### Finding the biaxial strain in the (001) plane that gives RbMnF3 (cubic perovskite) the right density

At what biaxial strain in the (001) plane does RbMnF3 (cubic perovskite) arrive at a density of 4.053 g/cm³, give or take 0.006 g/cm³? The search below answers this with PBE calculations in GPAW. Runs are available at 0, +0.8, +1.6 and +2.4 % and at no other settings.

At 0 %, the opening run comes out at 4.128 g/cm³. It is known that stretching a crystal usually lowers its density. Since the value found so far is too high, the search shifts accordingly to +1.6 %, where the result is 4.050 g/cm³.

This is within the tolerance of the target value, so no further runs are needed. To reach exactly 4.053 g/cm³, interpolation between the runs points to about +1.538 %.